Question: at which pressure does As3Se2S (P-3m1) reach a lattice parameter c of 7.548 Å, to within 0.090 Å? The answer comes from PBEsol calculations run in GPAW. Keep in mind that results exist only at 0, 5, 10, 15 and 20 GPa.

The search begins at 0 GPa, with a result of 9.142 Å. The value so far is too high. Since pressure usually shortens the lattice parameters, the next setting to try is 10 GPa, which gives 7.893 Å. A linear estimate from the last two runs points to about 12.8 GPa. We use 15 GPa, the closest setting available, and get 7.541 Å. This is close enough to the target of 7.548 Å, and the search ends after three runs.